This search covers 8 crystals of two elements. It looks for a minimum direct gap of 5.5 eV, within 0.1 eV. Each run is a BLYP calculation in VASP for a single candidate.

Input data: the formation energy of each candidate, from earlier calculations.

| candidate | structure | formation energy (eV/atom) |
|---|---|---|
| SiO2 | fluorite | −1.46 |
| Al4C3 | R-3m | −0.40 |
| SiO2 | rutile | −2.57 |
| Mg2C3 | C2/m | −0.09 |
| SiO2 | C222_1 | −2.90 |
| SiO2 | P3_221 | −2.88 |
| SiGe | P3m1 | 0.03 |
| SiO2 | P6_222 | −2.88 |

The choice of candidates relies on earlier results for crystals of two elements. There, the minimum direct gap mostly falls as the formation energy rises. Those with a higher formation energy mostly have a smaller minimum direct gap. The search starts with Al4C3. The calculated minimum direct gap is 2.3 eV. The result falls short. The search moves to a lower formation energy. The candidate is SiO2 (rutile), at −2.57 eV/atom. The result is 4.8 eV. Since the value is too low, SiO2 (C222_1) follows. Its formation energy of −2.90 eV/atom is lower. The calculation gives 5.5 eV. This crystal is the one sought. The search ends after three runs.